Finding the biaxial strain in the (001) plane that gives MnCu2SnS4 (I-42m) the wanted volume per atom

To find the biaxial strain in the (001) plane that brings the volume per atom of MnCu2SnS4 (I-42m) to 19.478 Å³, within a tolerance of 0.010 Å³, a sequence of PBEsol calculations was run with the unnamed code. Calculations are available only at -0.75, 0, +0.75 and +1.5 %, so the answer has to be drawn from these settings.

At +0.75 %, the initial calculation yields 19.666 Å³. The result so far was too high, and since stretching a crystal usually gives it more volume, the next run used 0 %, which gave 19.572 Å³.

Drawing a straight line through the last two points suggests roughly −0.75 %, so the run is made at the nearest setting, −0.75 %, which yields 19.474 Å³. As this result falls within the tolerance around the target of 19.478 Å³, the search stopped at this point.